# Tuning the density of Zn5CdS6 (P3m1) by pressure

This search finds the pressure for which Zn5CdS6 (P3m1) reaches a density of 4.300 g/cm³, with a tolerance of 0.004 g/cm³. Runs use r2SCAN in VASP. The answer must come from runs at 0, 0.5, 1 and 1.5 GPa, since these are the only settings that can be computed.

The first run, at 0 GPa, gives 4.273 g/cm³. Pressure raises the density. As the value is too low, 0.5 GPa is the next setting to try. It gives 4.301 g/cm³. The result lies within the tolerance, and no further runs are needed. The interpolated setting for exactly 4.300 g/cm³ is about 0.482 GPa.